The question for Al2SbAs (P3m1) is which share of As replaced by P gives a density of 3.872 g/cm³ within 0.030 g/cm³. Runs with PBEsol in the unnamed plane-wave code settle it. The setting can take the values 0, 33.3, 66.7 and 100 %, and runs at intermediate settings are not possible.

We start at 66.7 % and obtain 3.683 g/cm³. Too low, but a single run does not tell us the direction. At 0 % the result is 4.019 g/cm³.

A straight line through the last two runs reaches the target at about 29 %. The nearest available setting is 33.3 %, which gives 3.854 g/cm³. The result is close enough to 3.872 g/cm³, and no further runs are needed.